Looking through crystals of space group P3m1 for the right elastic constant C11

Which of these 11 crystals of space group P3m1 has an elastic constant C11 of 450 GPa, within 4 GPa? I calculated the elastic constant C11 one candidate at a time with PBE in VASP 6.6.1. The table lists the mean nearest-neighbour distance of each candidate, known from previous calculations.

```
candidate	mean nearest-neighbour distance (Å)
Si3GeSn2	2.458
Mg3Zn2CdO6	2.010
Cd2Hg2SeS3	2.597
Cd2TeSe	2.734
LuY2Ni3Sb3	2.720
Hg3TeSeS	2.683
AlGaSbAs	2.556
Zn2TeSe	2.536
TiWC	2.122
Mg3HgS4	2.483
SrZnAlSi2	2.658
```

The choice leans on earlier results for crystals of space group P3m1, where a larger mean nearest-neighbour distance has mostly meant a lower elastic constant C11. First candidate: Zn2TeSe. Its elastic constant C11 comes out at 81 GPa. That's too low, so next is a crystal with a smaller mean nearest-neighbour distance: TiWC, at 2.122 Å. It gives 448 GPa. That matches the target of 450 GPa, and the search is done after two runs.